The biaxial strain in the (001) plane that gives B2PN (P-4m2) a chosen volume per atom

The task is to find a biaxial strain in the (001) plane for B2PN (P-4m2). At that biaxial strain in the (001) plane, the volume per atom should be 8.384 Å³, within 0.020 Å³. Calculations with PBEsol in Quantum ESPRESSO answer this. The settings at which a calculation may be performed are restricted to -2.4, -1.6, -0.8 and 0 %.

The first run is at 0 %. It gives 8.608 Å³.

So far the result was too high. It is known that stretching a crystal usually gives it more volume. That pointed to -1.6 % as the next setting. The run gave 8.397 Å³.

The target is met within the tolerance. That ends the search after two runs.